We search 10 crystals that contain magnesium for one with a band gap of 3.775 eV, within 0.100 eV. Each candidate is calculated separately with r2SCAN in the unnamed code. Earlier calculations provide the following values of formation energy for the candidates.

| candidate | formation energy (eV/atom) |
|---|---|
| La2MgInAg4 (P4/mmm) | −0.3218 |
| MgCd4Te4Se (R3m) | −0.6933 |
| SrMg2Si2 (P-3m1) | −0.0975 |
| MgZn2CdS4 (P3m1) | −1.0944 |
| Mg3ZnO4 (Pmmm) | −2.6140 |
| Mg4Si2GeSnN8 (P1) | −0.9689 |
| Mg2ZnO3 (P6_3/mmc) | −2.4656 |
| Mg2SiGeP4 (I-4) | −0.4649 |
| Mg2Zn2CdO5 (Imm2) | −2.0042 |
| La2MgCdAg4 (P4/mmm) | −0.2603 |

We use a trend from earlier results for crystals that contain magnesium: where the formation energy is higher, the band gap is mostly smaller. We start with Mg4Si2GeSnN8, which gives 3.316 eV. Below target. Mg2Zn2CdO5 has a lower formation energy, −2.0042 eV/atom, and gives 1.328 eV. This breaks the rule of thumb: Mg2Zn2CdO5 lands further from the target. The formation energy is only a rough guide. The search goes on. Since the result is too low, the next candidate has a lower formation energy: Mg3ZnO4, at −2.6140 eV/atom, giving 3.763 eV. The result meets the target of 3.775 eV, so this is our crystal.